The target was an electron affinity of 3.5 eV, within 0.1 eV, among 9 films that contain silicon. Each candidate was calculated separately with PBE0@PBE in GPAW. The crystal structures had been relaxed beforehand with PBE.

Values of the band gap, taken from earlier calculations, were available for all candidates and are listed below.

| candidate | crystal structure | film | band gap (eV) |
|---|---|---|---|
| ZrSiO4(110) | I4_1/amd | 9.4 Å | 7.036 |
| LiSi2N3(110) | – | 9 Å, Li at the surface | 5.671 |
| LaNbSi2O8(100) | I-4m2 | 3.5 Å | 4.160 |
| Si2SO3(0001) | – | 7 Å, S at the surface | 4.848 |
| Y2Si2O7(110) | C2/m | 5.4 Å | 6.126 |
| MgSiO3(10-11) | R-3 | 8.0 Å | 5.581 |
| ZnSiN2(11-20) | P3m1 | 7.7 Å | 3.192 |
| Si5Se2O8(0001) | – | 9 Å, Se at the surface | 4.295 |
| SiSnC2(11-20) | P3m1 | 6.7 Å | 2.137 |

For films that contain silicon, earlier results showed that the electron affinity was mostly smaller where the band gap was larger. The search made use of this.

The first candidate was ZrSiO4(110), with an electron affinity of 2.4 eV. Since the value was below the target, the search moved to a smaller band gap with LiSi2N3(110), at 5.671 eV, which gave 1.1 eV. The result for LiSi2N3(110) moved away from the target, against the rule of thumb, so the band gap was not all that counted. The search went on. Since the value was below the target, the search moved to a smaller band gap with SiSnC2(11-20), at 2.137 eV, which gave 3.7 eV. Since the value was above the target, the search moved to a larger band gap with ZnSiN2(11-20), at 3.192 eV, which gave 3.4 eV. This crystal was the one sought, and no further candidates were examined.